The lattice parameter c of SrSc2NbO6 (R32) as a function of pressure

At what pressure is the lattice parameter c of SrSc2NbO6 (R32) equal to 13.849 Å, within 0.020 Å? We settle this with PET-OMat-S calculations in UPET 0.3.1. In this set of calculations, runs are possible at 0, 1.5, 3, 4.5 and 6 GPa and nowhere in between.

Our first calculation is at 6 GPa, and it gives 13.667 Å. So far the result is too low. We know that pressure usually shortens the lattice parameters. That points us to 3 GPa, and this run gives 13.859 Å. This lands close enough to 13.849 Å, and we stop.